The aim was to find the shear strain between [001] and [100] for which the mean nearest-neighbour distance of Ba3Se2S (Immm) equals 3.214 Å to within 0.004 Å. To this end, r2SCAN calculations were run with VASP 6.6.1. The accessible settings are restricted to 0, +1.5, +3 and +4.5 %, and no runs are possible at any other value.

At 0 %, a value of 3.261 Å was obtained in the first run. A value above the target was obtained in the first run, which used a setting at one end of the range. The search is therefore continued on the one remaining side, with +1.5 %. The result is 3.239 Å. A linear estimate from the two most recent runs gives about +3.2 %. Since +3 % is the nearest available setting, it was used. The result was 3.214 Å. The target of 3.214 Å is thus met within the tolerance, and the search is ended after three runs.